At which share of Sc replaced by Al does the lattice parameter a of Sc5InN6 (C2/m) reach 9.45 Å, give or take 0.04 Å? Calculations with PET-MAD-S 1.6 in UPET 0.3.1 can answer that. Runs are possible at 0, 40, 60, 80 and 100 %, and at no other settings.

The search opens at 100 %, with a result of 9.26 Å. The opening run sat at one end of the range of settings, and its value was too low. With only one direction left to explore, we move to 60 %, which produces 9.68 Å.

Drawing a straight line through the last two results puts the target near 82 %. We take 80 %, the closest setting on offer, and get 9.44 Å. With 9.44 Å at 80 %, the target is met after three runs.